Which of 8 crystals that contain selenium has a density of 5.3 g/cm³, to within 0.2 g/cm³? To answer this, the density is calculated candidate by candidate with PBE, using Quantum ESPRESSO 7.5. Already available for every candidate is the mean atomic mass, listed in the following table.

| candidate | mean atomic mass (u) |
|---|---|
| Cu2SeS (P3m1) | 60 |
| ScAuSe2 (I4_1/amd) | 100 |
| AgAsSe2 (P4/mmm) | 85 |
| K8Te3Se (Pm-3m) | 65 |
| Cs2Mn3SeN2 (P6/mmm) | 67 |
| CoPtSe2 (R-3m) | 103 |
| CaZn3Se4 (Amm2) | 69 |
| Pb3Te2Se (P-3m1) | 159 |

Earlier results for crystals that contain selenium show that those with a higher mean atomic mass mostly also have a higher density, and this guides the choice of the next candidate. As the first candidate we take CoPtSe2. Its density comes out at 9.3 g/cm³. Because the last result is too high, we move to Cu2SeS, whose mean atomic mass of 60 u is lower. The calculation yields 5.3 g/cm³. That agrees with the target of 5.3 g/cm³ closely enough, so this is the crystal in question, and the search stops.